I searched 9 films that contain zinc for one with an ionisation energy of 5.791 eV, allowing 0.050 eV either way. The ionisation energy of each candidate came from a separate PBEsol calculation in GPAW. The structures were not relaxed with the same method. That step had been done with PBE beforehand. From earlier calculations, the band gap of each candidate is already known:

```
candidate,crystal structure,film,band gap (eV)
SrZnCdP2(0001),–,"15 Å, Zn at the surface",0.41
YZnAsO(100),P4/nmm,7.9 Å,0.95
ZnHg2Se2S(010),Cm,4.2 Å,1.63
MgZn2Te3(11-20),P3m1,8.9 Å,1.89
ZnCdHgTe3(010),–,"9 Å, Te at the surface",1.09
Zn2SeS(010),Pmc2_1,13.7 Å,1.61
Zn3Se2S(11-20),P3m1,4.0 Å,2.75
ZnWO4(001),P2/c,7.5 Å,2.56
ZnCdSeS(11-20),P3m1,4.1 Å,2.47
```

For films that contain zinc, earlier results suggest a trend: the band gap and the ionisation energy tend to rise together, so those with a larger band gap mostly have a higher ionisation energy. This guides which one to pick.

For the first run I took Zn3Se2S(11-20), and the result is 5.968 eV.

The value is too high. Going to a smaller band gap leads to ZnWO4(001) at 2.56 eV, which gives 7.607 eV.

The result for ZnWO4(001) moved away from the target, against the rule of thumb, so the band gap is not all that counts. The search goes on. To bring the value down, the next candidate should have a smaller band gap. The choice is ZnCdHgTe3(010), at 1.09 eV, which gives 5.134 eV.

A straight line through the last two results puts the target at a band gap of about 1.48 eV. Of the crystals left, Zn2SeS(010) comes nearest (1.61 eV), and it gives 5.761 eV.

This crystal is the answer, since its result is within the tolerance of the target.